# Locating a target lattice parameter a for Ag3Au3Sn2 (Pmm2) by scanning the pressure

This work finds, by PBEsol calculations with VASP, the pressure for which the lattice parameter a of Ag3Au3Sn2 (Pmm2) equals 3.00 Å to within 0.01 Å. Within this study, simulations are restricted to 0, 2.5, 5 and 10 GPa.

We start at 0 GPa and obtain 3.02 Å. Physical reasoning sets the next step: pressure usually shortens the lattice parameters. As the value is too high, the search continues at 2.5 GPa and obtains 3.00 Å. This lies within the tolerance of the target, so the search ends after two runs.